Target electronic permittivity within crystals of space group Pmm2

Using r2SCAN in the unnamed plane-wave code, candidates from 10 crystals of space group Pmm2 are calculated in turn to find an electronic permittivity of 11.024, within 0.200. Band gap of each candidate, from earlier calculations:

\begin{tabular}{lr}
\hline
candidate & band gap (eV) \\
\hline
AlGaIn2AsP3 & 1.47 \\
Al5GaAs6 & 1.78 \\
BaZr2PbO6 & 3.91 \\
ZrSn2Pb3O9 & 2.47 \\
ZnCdSeS & 1.46 \\
Al5GaP6 & 1.90 \\
ZrTi2Pb3O9 & 2.46 \\
Al5GaSb6 & 1.28 \\
ZrHfSn2O8 & 3.57 \\
Al5InP6 & 1.71 \\
\hline
\end{tabular}

For crystals of space group Pmm2, earlier calculations found a lower electronic permittivity mostly where the band gap is larger. The next candidate is picked on that basis. A first calculation for Al5InP6 gives 7.658. Since the value is too low, Al5GaSb6 is tried next for its smaller band gap of 1.28 eV. It gives 10.887. That matches the target of 11.024 within the tolerance. Search done after two runs.